The aim here is to find the pressure at which the band gap of BaSe (rock salt) reaches 1.776 eV within 0.004 eV, using PBEsol calculations in Quantum ESPRESSO. Runs are available at 0, 0.5, 1 and 2 GPa and at no other settings, which means the setting in question can only be one of these.

The initial run is made at 2 GPa and gives 1.735 eV.

The first run sat at one end of the available settings, and its value came out too low. That left settings on one side only, so the search moved to 1 GPa, which gave 1.778 eV. This lies within the tolerance, so the search ends here after two runs.